For TiMoTe2S2 (P-6m2), we search for the biaxial strain in the (0001) plane that gives a strain normal to the plane of 0.6 %, within 0.1 %, using LDA as implemented in CP2K 2026.2. We compute this quantity only at -1.5, -0.75, +0.75 and +1.5 %.

The first run, at +0.75 %, gives -0.4 %. With the current value too low, we turn to -0.75 %, because a crystal that is stretched in a plane usually gets thinner across it. This run yields 0.6 %. This result lies within the tolerance, and the search ends.